Setting the mean nearest-neighbour distance of V2O5 (single layer) by varying the strain along a shortest lattice vector under uniaxial stress

Calculations with PET-OMAD-S in UPET are used to find the strain along a shortest lattice vector under uniaxial stress at which V2O5 (single layer) has a mean nearest-neighbour distance of 1.6929 Å, to within 0.0006 Å. Calculations are available for -1.5, 0, +1.5 and +3 % only.

The first calculation, at 0 %, results in 1.6887 Å. The result is too low, and stretching a crystal usually moves its atoms apart. The next setting is therefore +1.5 %, for which 1.6929 Å is obtained. With this, the tolerance is satisfied. In total, two runs were made.